**Search over biaxial strain in the (0001) plane for a target band gap of AlGaIn2O6 (P-6m2)**

At which biaxial strain in the (0001) plane does the band gap of AlGaIn2O6 (P-6m2) reach 1.65 eV, within 0.01 eV? Calculations with PBE in VASP 6.6.1 answer this. Runs are possible only at -0.5, 0, +0.5 and +1 %.

A first calculation at +0.5 % yields 1.57 eV. This is too low. One run does not show which way to go, so a second run follows at 0 %. It gives 1.61 eV. Joined by a straight line, the last two runs reach the target at about -0.50 %. So the next run is at -0.5 %, the nearest setting available. It gives 1.65 eV. This lies within the tolerance. The search ends after three runs.

The runs, in the order in which they were made, are as follows.

```
strain (%)  band gap (eV)
0.5                  1.57
0                    1.61
-0.5                 1.65
```